**Finding the share of Sn replaced by Ge that gives SiSn (zinc blende) a set mean nearest-neighbour distance**

Which share of Sn replaced by Ge gives SiSn (zinc blende) a mean nearest-neighbour distance of 2.562 Å, within 0.020 Å? Runs with r2SCAN in VASP 6.6.1 settle it. Calculations are limited to the settings 0, 25, 50, 75 and 100 %.

We start at 0 % and obtain 2.604 Å. Since the first run, at an extreme setting, came out too high, the search can only move in one direction. 25 % is next and yields 2.505 Å. Result: no suitable setting. The target 2.562 Å falls between the results of the adjacent settings 0 % and 25 %, both outside the tolerance. Best is 0 %, with 2.604 Å, and a linear estimate gives about 11 %.